# Finding the number of layers that gives GeS (Pnma) a chosen ionisation energy

We want the ionisation energy of GeS (Pnma) to equal 5.271 eV, within 0.004 eV. The setting we vary is the number of layers. Each run is an HSE06@PBE calculation in GPAW 26.7.0. Before these calculations, the structures were relaxed. The method used for that step was rev-vdW-DF2. Only the following settings can be chosen for a run: 1, 2, 3 and 4 layers.

The first run is at 3 layers. It gives 5.251 eV. We are too low. A single run cannot show the right direction. The second run, at 1 layer, gives 5.306 eV. One result is above the target and one is below. They come from 1 layer and 3 layers. So we run at 2 layers, between them, and obtain 5.273 eV. This value lies within the tolerance. The search ends after three runs.

Every run we made so far appears in the table below. The runs are listed from first to last.

| layers | ionisation energy (eV) |
|---|---|
| 3 | 5.251 |
| 1 | 5.306 |
| 2 | 5.273 |